Which of 15 crystals of space group P1 has a bulk modulus of 140.41 GPa, within 5.00 GPa? The bulk modulus was calculated for one candidate at a time with PET-OMAD-S in UPET.

For each candidate, the volume per atom has already been calculated. These values are collected below.

\begin{tabular}{lr}
\hline
candidate & volume per atom (Å³) \\
\hline
Cs8Mg4SbAs3I4 & 42.8 \\
ZnCd3HgTe5 & 33.0 \\
Ga4In2Sb3AsP2 & 26.2 \\
Zn2Cd3TeSeS3 & 24.6 \\
Mg2ZnCdTe4 & 32.2 \\
Ga2CuAgSe4 & 23.1 \\
AlIn4SbAsP3 & 26.3 \\
Mg3ZnSi4N8 & 10.6 \\
Nb8As7P & 17.0 \\
In4B2As3P3 & 21.2 \\
Al5GaIn6As2P10 & 23.1 \\
CuAg3Ge2S6 & 20.6 \\
Zn2CdHg7Te10 & 33.1 \\
Zn3Hg3Se2S4 & 23.1 \\
AlIn5AsP5 & 24.9 \\
\hline
\end{tabular}

For crystals of space group P1, earlier results indicate that the bulk modulus is mostly lower where the volume per atom is larger. The choice of candidates follows this tendency. The value obtained for Zn3Hg3Se2S4, the starting candidate, is 62.59 GPa. The value lies below the target. Mg3ZnSi4N8, whose volume per atom is smaller at 10.6 Å³, is therefore calculated next and gives 177.30 GPa. The last two results define a straight line. It reaches the target at a volume per atom of about 14.6 Å³. Among those left, Nb8As7P is closest, at 17.0 Å³, and gives 158.03 GPa. To lower the result, a candidate with a larger volume per atom is needed. CuAg3Ge2S6, at 20.6 Å³, gives 64.36 GPa. With four runs completed, the search is closed without a result. The wanted crystal is expected to have a volume per atom somewhere between 17.0 Å³ and 20.6 Å³, according to the results and the rule followed throughout, and no untried candidate meets this condition. The closest value was 158.03 GPa, found for Nb8As7P.